This section searches for the biaxial strain in the (0001) plane that gives Cd3TeSeS (P3m1) a density of 5.330 g/cm³, with a tolerance of 0.010 g/cm³. All runs use SCAN, as implemented in VASP. Calculations are available only at -1.5, 0, +1.5 and +3 %.

At 0 %, the first run yields 5.424 g/cm³.

The value so far is too high. Since stretching a crystal usually lowers its density, the next setting is +1.5 %, which gives 5.333 g/cm³. This meets the target of 5.330 g/cm³ within the tolerance, and no further runs are needed.